The aim is to find, by calculation with PBE in CP2K 2026.2, the biaxial strain in the (001) plane for which the mean nearest-neighbour distance of Ba2SnPbO6 (Fm-3m) equals 2.2700 Å within 0.0020 Å. Calculations are available at -2, -1, 0, +1 and +2 % and at no other settings.

At 0 %, the starting point, the result is 2.3013 Å.

It is known that stretching a crystal usually moves its atoms apart. Given a value that is too high, the search turns to −1 %, where the result is 2.2851 Å.

Fitting a straight line to the last two runs gives an estimate of about −1.9 % for the target. With −2 % as the nearest available setting, the result is 2.2690 Å.

With this result inside the tolerance, the search stops here, having taken three runs.